At which biaxial strain in the (001) plane does the density of Ni2Ir2SiGe3 (Pm) reach 10.915 g/cm³, within 0.010 g/cm³? Calculations with PBEsol in VASP are used to answer this question. Within this study, a crystal can be computed at 0, +1, +2 and +3 % only.

The search begins at +1 %, where the result is 11.009 g/cm³. It is well established that stretching a crystal usually lowers its density. As the current result was too high, the setting +2 % was the sensible next choice, and it returned 10.909 g/cm³. With this result inside the tolerance, the search is complete after two runs.